**Dependence of the volume per atom of Ta2O5 (I4/mmm) on pressure**

Calculations with PBE in SIESTA are used to locate the pressure at which the volume per atom of Ta2O5 (I4/mmm) equals 18.595 Å³ to within 0.050 Å³. Runs are available only at 0, 2, 4 and 6 GPa.

At 0 GPa, the starting point, the result is 19.005 Å³. The result so far is too high. Since pressure lowers the volume per atom, the next run uses 2 GPa, which gives 18.745 Å³. A linear estimate from the last two runs puts the target near 3.2 GPa. The closest setting available is 4 GPa, and it yields 18.496 Å³. Neither 2 GPa nor 4 GPa gives a result within the tolerance, although the target of 18.595 Å³ falls between them. These are neighbouring settings, so no other choice remains. The closest result is 18.496 Å³, for 4 GPa, and a straight line between the two points reaches the target at about 3.2 GPa.